At which biaxial strain in the (0001) plane does the mean nearest-neighbour distance of ZnS (P6_3mc) reach 2.3489 Å, within 0.0010 Å? I answer this with MACE-MPA-0 calculations in MACE 0.3.16. I could only run the calculations at -1.6, -0.8, 0, +0.8 and +1.6 %.

Starting at 0 %, I get 2.3588 Å. Because stretching a crystal usually moves its atoms apart and the current value is too high, the next setting to try is -0.8 %. It gives 2.3484 Å.

This falls within the tolerance, so I ended the search. An interpolation between runs puts exactly 2.3489 Å at about -0.762 %.